The study seeks the strain along [110] under uniaxial stress at which ZrTiPb2O6 (P4mm) has a mean nearest-neighbour distance of 2.0476 Å, within 0.0004 Å. We run PBE in CP2K to find it. Runs are available at -1, -0.5, 0, +0.5 and +1 % and at no other setting.

We start at 0 % and obtain 2.0525 Å. It is known that stretching a crystal usually moves its atoms apart. As the present result is too high, the search continues with -1 % and finds 2.0478 Å. That meets the target of 2.0476 Å: -1 % gives 2.0478 Å, and the search ends after two runs.